For Ni6Pt2Si7Ge (Pm), runs with PBE in the unnamed plane-wave code search for the pressure that brings the lattice parameter a to 5.2740 Å, within 0.0060 Å. Runs are possible only at 0, 5, 10 and 15 GPa.

At 0 GPa, the first run gives 5.3190 Å. The value so far is too high. Since pressure usually shortens the lattice parameters, the next run moves to 10 GPa, which gives 5.2329 Å.

Following a straight line through the last two runs leads to about 5.2 GPa. At 5 GPa, nearest to that, the result is 5.2757 Å. This falls within the tolerance, so the search for 5.2740 Å ends with three runs.